To find the biaxial strain in the (001) plane at which CdHg5S6 (Pm) has a mean nearest-neighbour distance of 2.573 Å (within 0.001 Å), I ran PET-OMat-S calculations in UPET 0.3.1. Only -2.25, -1.5, -0.75 and 0 % are available as settings for the runs.

The first run, at 0 %, gives 2.588 Å.

So far the value is too high. The next setting follows from the fact that stretching a crystal usually moves its atoms apart, which points to −1.5 %. Its result is 2.572 Å. That meets the target within the tolerance, and the search ends there.